**Target volume per atom of CuAg4AuSn4 (Pm) and the corresponding biaxial strain in the (001) plane**

The question is at which biaxial strain in the (001) plane the volume per atom of CuAg4AuSn4 (Pm) comes to 20.82 Å³, within 0.02 Å³. It was answered by calculations with PBEsol using VASP 6.6.1. Results can be obtained at -2, -1, 0, +1 and +2 %, and at no other settings.

Initially, a value of 20.93 Å³ was obtained at +2 %.

Because stretching a crystal usually gives it more volume, a value that is too high indicates on which side the next setting should lie. Accordingly, +1 % was tried, with a result of 20.81 Å³. The target is thus reached at +1 %, with 20.81 Å³.